**Finding the pressure that gives ScBP2 (Amm2) a target volume per atom**

The goal is the pressure that brings the volume per atom of ScBP2 (Amm2) to 14.06 Å³, within 0.10 Å³. We calculate with PET-OMAD-S in UPET. For this question, the data set offers runs at 0, 4, 8 and 12 GPa and nowhere else.

A first run at 4 GPa returns 14.75 Å³. So far the result is too high. Because pressure lowers the volume per atom, the next run uses 12 GPa and obtains 13.59 Å³. The last two runs, joined by a straight line, point to about 8.8 GPa. The closest available setting, 8 GPa, gives 14.12 Å³. The target, 14.06 Å³, is reached within the tolerance, and the search stops.